Problem: which of 11 crystals that contain boron has an estimated Vickers hardness of 16 GPa within 1 GPa? The estimated Vickers hardness is calculated one candidate at a time with MACE-MPA-0 in MACE. The formation energy of each candidate is known from earlier calculations and is listed below.

\begin{tabular}{lrr}
\hline
candidate & structure & formation energy (eV/atom) \\
\hline
Al4B4Sb5As3 & P3m1 & 0.14 \\
Al5BAs6 & P3m1 & -0.28 \\
Ga4B2SbAsP4 & C222 & -0.09 \\
GaB2PN2 & I-4m2 & -0.33 \\
InBSbAs & R3m & 0.21 \\
AlGa2BP3N & Pm & -0.33 \\
Al3BAs2P2 & Pmm2 & -0.31 \\
Al2GaB3P6 & P3m1 & -0.18 \\
Al5BSb6 & P3m1 & 0.01 \\
B3PN2 & Cmc2\_1 & -0.42 \\
GaB2As2P & P3m1 & -0.02 \\
\hline
\end{tabular}

Earlier results for crystals that contain boron show that those with a higher formation energy mostly have a lower estimated Vickers hardness. This guides the choice of the next candidate.

The first run, on GaB2PN2, yields 14 GPa. The result falls short of the target. The next candidate has a lower formation energy: B3PN2 (-0.42 eV/atom), giving 16 GPa. This crystal is the one sought, and the search ends after two runs.